For Ga2AsP (Pmn2_1), the biaxial strain in the (001) plane is adjusted until the calculated band gap lies within 0.02 eV of 0.99 eV. All runs use PBEsol+D3 in SIESTA 5.4.2. Before the calculations reported here, each structure was relaxed using r2SCAN. Runs can be performed at -1, 0, +1 and +2 %, and at no other setting.

Run 1: at +2 %, result 0.82 eV.

With 0 %, the next run gives 1.08 eV. This setting was chosen because the first run, made at the outermost available setting, gave a value below the target, which leaves settings on one side only.

A straight line through the last two runs reaches the target at about +0.7 %. The nearest available setting is +1 %, which gives 0.98 eV.

With this result the target of 0.99 eV is reached within the tolerance, and the search stops.